Which of these 12 crystals of space group Cmmm that contain nickel has a transverse speed of sound of 2.30 km/s, within 0.05 km/s? I calculated the transverse speed of sound with MACE-MPA-0 in MACE, one candidate at a time.

Known mean atomic mass of the candidates:

| candidate | mean atomic mass (u) |
|---|---|
| MnFeNiPt | 91.1 |
| MnFe2Ni9 | 57.9 |
| Mn3Co2NiSi6 | 42.5 |
| MnCo2Ni5 | 58.3 |
| In3Ni2Ag | 95.0 |
| MnNi5 | 58.1 |
| Ni3PdSi8 | 42.3 |
| ScNi4Pt | 79.1 |
| CoNi2Pd | 70.7 |
| In3CoNi2 | 86.8 |
| In3Ni2Au | 109.8 |
| In3Ni2Cu | 87.6 |

In earlier results for crystals of space group Cmmm that contain nickel, the transverse speed of sound is mostly lower when the mean atomic mass is higher. This trend guides the choice.

The search starts at Mn3Co2NiSi6, whose transverse speed of sound is 3.80 km/s.

Too high. I moved to In3Ni2Ag, whose mean atomic mass is higher at 95.0 u, and got 2.11 km/s.

From a linear estimate over the last two runs, the mean atomic mass should be about 89.1 u. The closest remaining candidate is In3Ni2Cu at 87.6 u, which gives 2.28 km/s.

That is close enough to 2.30 km/s, so the search ends with this crystal.